**Locating the pressure at which Y (hcp) reaches a target Drude plasma energy**

At which pressure does the Drude plasma energy of Y (hcp) reach 4.70 eV, within 0.04 eV? This is answered with PBE calculations in Quantum ESPRESSO. The available settings are limited to 0, 2, 4 and 8 GPa.

At 0 GPa the result is 3.94 eV. The first run used the setting at one end of the range, and its value came out too low. That leaves only the settings on one side, so 4 GPa is tried next. It gives 4.32 eV. A straight line through the last two runs reaches the target at about 8.0 GPa. The nearest available setting, 8 GPa, gives 4.68 eV. The result lies within tolerance. Total: three runs.